This search looks for the biaxial strain in the (001) plane at which TiCoAuMo (P4mm) has a density of 10.975 g/cm³, within 0.010 g/cm³. Each run uses PBE in VASP. Runs are available only at -1.6, -0.8, 0, +0.8 and +1.6 %.

Starting at -0.8 %, the calculation gives 11.118 g/cm³. So far the result is too high. Because stretching a crystal usually lowers its density, the search moved to +0.8 %. That run gave 10.979 g/cm³. The target of 10.975 g/cm³ is reached within the tolerance. The search ends here after two runs.